Tuning the mean nearest-neighbour distance of TiSnC2 (R-3m) by biaxial strain in the (0001) plane

The task is to locate the biaxial strain in the (0001) plane for which the mean nearest-neighbour distance of TiSnC2 (R-3m) equals 2.2264 Å, with a tolerance of 0.0020 Å. All runs use PET-OMat-S in UPET. Runs can be carried out at -3.6, -2.4, -1.2 and 0 %, and at no other settings.

At 0 %, the initial calculation yields 2.2589 Å. It is known that stretching a crystal usually moves its atoms apart. With the current value too high, the search therefore continues at -2.4 %, where the result is 2.2356 Å. The last two runs, joined by a straight line, point to roughly -3.3 %. Since -3.6 % is the nearest setting available, it is calculated next and gives 2.2253 Å. In total three runs were needed, as this result falls within the tolerance.